**Which biaxial strain in the (0001) plane gives the target basal-plane lattice thermal conductivity at 300 K for MgZn2SeS2 (P3m1)**

The target was a basal-plane lattice thermal conductivity at 300 K of 13.64 W/(m K) for MgZn2SeS2 (P3m1), with a tolerance of 0.07 W/(m K), and the setting to find was the biaxial strain in the (0001) plane. All runs used PET-OMat-S in UPET 0.3.1. The calculations could only be run at -1, -0.5, 0, +0.5 and +1 %.

At 0 %, the first result was 13.48 W/(m K). Too low, and one point was not enough to know the direction. A second run at +1 % gave 12.41 W/(m K). The step had been in the wrong direction, so I turned around and ran -0.5 % on the other side. That gave 13.66 W/(m K). Since that was close enough to 13.64 W/(m K), no further runs were needed. For exactly 13.64 W/(m K), interpolating between the runs gave a setting of about -0.444 %.